Searching crystals that contain oxygen for a wanted effective electron mass

The goal is an effective electron mass of 0.32 mₑ, within 0.03 mₑ. The candidates are 8 crystals that contain oxygen. We compute them one by one using PBE in the unnamed plane-wave code. First, the known values. Earlier calculations give each candidate's minimum direct gap, as listed here.

```
candidate   structure  minimum direct gap (eV)
BaSrZrHfO6      F-43m                      3.4
Li2TaPO6          R-3                      3.9
Ba2ZrSnO6      P4/mmm                      2.4
Mg2SiO4        spinel                      4.8
Mg2ZnCdO4         R3m                      1.4
ZrTiSn2O6        Pmm2                      1.7
KLiNbSbO6          R3                      2.6
LiNbSbHO6          R3                      2.9
```

Among crystals that contain oxygen, earlier results link the two properties. A larger minimum direct gap mostly comes with a larger effective electron mass. That guides the next choice. The first candidate is Mg2ZnCdO4. Its effective electron mass comes out at 0.24 mₑ. We fell short. So we pick Ba2ZrSnO6, which has a larger minimum direct gap of 2.4 eV. The result is 0.30 mₑ. This is close enough to 0.32 mₑ. So this crystal is the one we wanted.